FeAsCl (Pmn2_1): density controlled by pressure

We sought the pressure at which the density of FeAsCl (Pmn2_1) reaches 6.3 g/cm³ within 0.1 g/cm³, using PBEsol calculations in VASP. Calculations are available only at the following settings: 0, 2.5, 5 and 7.5 GPa.

The search started at 0 GPa with a result of 5.9 g/cm³. Because pressure raises the density, a value that is too low indicates on which side the target lies. The next run was therefore made at 2.5 GPa and yielded 6.0 g/cm³.

Continuing in the same direction, the calculation at 5 GPa gives 6.1 g/cm³. The previous change moved the value toward the target without reaching it. Proceeding further, to 7.5 GPa, yields 6.3 g/cm³. The tolerance is thus satisfied, and the search terminates after four runs.